Which of 12 crystals of space group R3m has a maximum zone-centre phonon frequency without LO shift of 287 cm⁻¹, within 20 cm⁻¹? The maximum zone-centre phonon frequency without LO shift is calculated with PBE in CP2K, one candidate at a time. The table below lists the mean nearest-neighbour distance for each candidate, as obtained in earlier calculations.

```
candidate  mean nearest-neighbour distance (Å)
InBSbAs                                 2.3277
GaBSbAs                                 2.2867
SiGePb2                                 2.7332
Cd2TeSe                                 2.7393
YZnGaO4                                 2.0137
AlBSbAs                                 2.2532
ZnCdTeSe                                2.5854
AuSnTeSe                                2.8956
YGaN2                                   2.0588
AlInCdO4                                2.0213
AlGaCO                                  1.9433
KSe3Br                                  2.7445
```

Earlier results for crystals of space group R3m show that those with a larger mean nearest-neighbour distance mostly have a lower maximum zone-centre phonon frequency without LO shift. This trend, which holds for crystals of space group R3m, was used to guide the choice. For AlBSbAs, taken first, the maximum zone-centre phonon frequency without LO shift is found to be 586 cm⁻¹. This is too high, so a crystal with a larger mean nearest-neighbour distance is taken next: SiGePb2, with 2.7332 Å. It gives 275 cm⁻¹. This result meets the target of 287 cm⁻¹, so the crystal sought has been found, after two runs.